**The minimum direct gap of crystals of space group P3m1 and the search for a target value**

I wanted to find out which of 10 crystals of space group P3m1 had a minimum direct gap of 2.9 eV, within 0.1 eV. The candidates were calculated one at a time with PBE+D3(BJ) in GPAW 26.7.0. All crystals had first been relaxed with PBE, and these structures were then used for the calculations. Before the search began, the mean atomic mass of each candidate was known. It is given below.

| candidate | mean atomic mass (u) |
|---|---|
| ZnCdTe2 | 108 |
| MgZnCdTe3 | 97 |
| MgZnCdS3 | 50 |
| Zn3HgS4 | 66 |
| Zn4Te3Se | 90 |
| SiC | 20 |
| MgZnCdSe3 | 73 |
| Mg4Te3Se | 70 |
| Zn2SeS | 60 |
| Mg2SeS | 40 |

Among crystals of space group P3m1, a higher mean atomic mass had mostly come with a smaller minimum direct gap in earlier results, so this trend was followed when picking candidates.

The search began with Zn3HgS4. Its minimum direct gap came out as 0.8 eV. To bring the value up, a candidate with a lower mean atomic mass was needed. The choice was SiC, at 20 u, and its result was 2.9 eV. This crystal was therefore the one sought, found after two runs.